An effective electron mass of 0.122 mₑ, within 0.030 mₑ, is the target. The 13 candidates are crystals that contain silver, and each is calculated individually with PBE in FLEUR MaX-R8.1. The table below lists the band gap for each candidate. The values come from earlier calculations.

| candidate | band gap (eV) |
|---|---|
| YAgO2 (R-3m) | 1.1 |
| InAgPCl (P3m1) | 0.8 |
| AlAgTe2 (I-42d) | 1.0 |
| AlGaAg2O4 (P-3m1) | 1.0 |
| Ag2HBr (P4/nmm) | 1.2 |
| LiAg3Br2Cl2 (P4mm) | 0.9 |
| TaNbAg2O6 (R3) | 2.0 |
| RbAg3O2 (P-3m1) | 1.3 |
| Ba2LiAgF6 (Fm-3m) | 2.7 |
| CsRbInAgCl6 (F-43m) | 1.0 |
| Ca2InAgO4 (P4/mmm) | 1.3 |
| Ba2InAgO4 (P4/mmm) | 1.2 |
| TaAgO3 (cubic perovskite) | 1.7 |

Earlier results for crystals that contain silver point to a relation between band gap and effective electron mass. A larger band gap mostly comes with a larger effective electron mass. The search is guided by this relation.

The search starts with CsRbInAgCl6, which gives 0.273 mₑ.

Since the result is too high, InAgPCl is chosen next for its smaller band gap of 0.8 eV. It yields 0.106 mₑ.

The target was 0.122 mₑ, and this result lies within the tolerance. This crystal is therefore the one that was sought.